**Choosing the biaxial strain in the (0001) plane that gives TiTaNb2Co8 (R3m) a wanted mean nearest-neighbour distance**

We look for the biaxial strain in the (0001) plane at which TiTaNb2Co8 (R3m) has a mean nearest-neighbour distance of 2.447 Å. A deviation of up to 0.003 Å is accepted. The calculations use r2SCAN in VASP. The only settings that can be computed are -3, -1.5, 0, +1.5 and +3 %.

At 0 %, the first run gives 2.453 Å. The current value is too high. From physics, stretching a crystal usually moves its atoms apart. The search therefore moves to -1.5 %. This run gives 2.436 Å. The settings -1.5 % and 0 % are neighbours. The target of 2.447 Å lies between their results. Neither result is within the tolerance. The closer one comes from 0 %, with 2.453 Å. A straight line between the two results reaches the target at about -0.5 %.